### Picking out a crystal of wanted density from crystals of four elements

Using VASP 6.6.1 with SCAN+rVV10, we calculate the density of 12 crystals of four elements one at a time, until one reaches 6.6 g/cm³ within 0.1 g/cm³.

Below, every candidate appears with its known mean atomic mass.

```
candidate           mean atomic mass (u)
CdAg2SiTe4 (I-42m)                108.33
HgPb5Se2S4 (P-6m2)                126.90
KIn3Sb2Te2 (P-4m2)                110.28
In2Bi2Te5S (Pm)                   131.77
Mg2GeSnO6 (C2/m)                   33.59
LuScB2O6 (R-3)                     33.75
BaCaSn2O6 (P4/mmm)                 51.08
GaInGe2Te6 (P312)                 109.54
GaInSbP (P3m1)                     84.32
Ca2MgAsN (P4/mmm)                  38.68
Ag4WMoO8 (F-43m)                   59.95
SrMnSO6 (P312)                     30.07
```

For crystals of four elements, earlier results mostly pair a higher mean atomic mass with a higher density. Candidates are picked with this in mind. We start with GaInSbP, which gives 5.2 g/cm³. Below target, so we choose a higher mean atomic mass. In2Bi2Te5S (131.77 u) gives 7.0 g/cm³. A linear estimate based on the last two results gives a mean atomic mass of about 121.23 u. Of the remaining crystals, HgPb5Se2S4 is closest at 126.90 u, and its result is 6.6 g/cm³. Here the search ends, since this is the crystal that was looked for.